This workflow searches for the biaxial strain in the (001) plane that brings the electronic permittivity of Sc2AlInN4 (P-4m2) to 6.48 (tolerance 0.01). Each run is a PBEsol calculation in VASP 6.6.1. The workflow supports runs at the following settings only: -0.75, 0, +0.75 and +1.5 %.

Starting at +1.5 % gives a value of 6.56. The first run used a setting at the end of the available range, and its result was too high. Only settings on one side therefore remain, and the next to try is 0 %, which gives 6.50. A straight line through the last two runs reaches the target at about -0.50 %. The nearest available setting is -0.75 %, which gives 6.47. That is within the tolerance of the target value, and no further runs are needed.

A complete list of the runs, in chronological order, is given below.

| strain (%) | electronic relative permittivity |
|---|---|
| 1.5 | 6.56 |
| 0 | 6.50 |
| -0.75 | 6.47 |